The question is which of 11 crystals of space group P3m1 has an effective hole mass of 0.307 mₑ, within 0.009 mₑ. The effective hole mass is calculated one candidate at a time with PBEsol+D3(BJ) in GPAW 26.7.0. The candidates and their minimum direct gaps, known from earlier calculations, are shown in the table below.

```
candidate   minimum direct gap (eV)
Ga2InP3                       1.057
AlGa2P3                       1.972
Zn2BeSeS2                     2.116
Al3SbAsP                      0.771
AlIn2AsP2                     0.780
BeCdSeS                       1.011
CaZn2SeS2                     1.687
AlGa2Sb3                      0.482
Al4Ga2As5P                    1.130
Al3Sb2As                      0.526
GaBSbP                        0.899
```

Earlier results for crystals of space group P3m1 show that those with a larger minimum direct gap mostly have a larger effective hole mass. This trend guides the choice of candidates.

The calculation for Ga2InP3 comes first. It yields 0.205 mₑ. The result falls short of the target. So we choose CaZn2SeS2, whose minimum direct gap is larger at 1.687 eV. Its result is 0.457 mₑ. The target is estimated at a minimum direct gap of about 1.312 eV by a straight line through the last two points, and Al4Ga2As5P, with 1.130 eV, is the closest remaining choice. It gives 0.229 mₑ. The search does not find the wanted crystal. Its minimum direct gap is expected between 1.130 eV and 1.687 eV, according to the results and the guiding rule. No untried candidate has a minimum direct gap in that interval. The best result so far belongs to Al4Ga2As5P, with 0.229 mₑ. This conclusion rests on three runs in total.